Aim of this series: the biaxial strain in the (0001) plane giving ZrSnO4 (P-3m1) a volume per atom of 13.534 Å³ within 0.030 Å³, found from runs with PBE+D3(BJ) in GPAW 26.7.0. The runs were limited to -1.5, -0.75, 0, +0.75 and +1.5 %. No other settings were possible.

Run 1 was made at 0 % and gave 13.815 Å³. So far the result was too high. It is known that stretching a crystal usually gives it more volume. On that basis −1.5 % was chosen next. It gave 13.529 Å³. This result was close enough to the target of 13.534 Å³, within the tolerance, and the search was finished. Between the runs, interpolation gave about −1.474 % as the setting for exactly 13.534 Å³.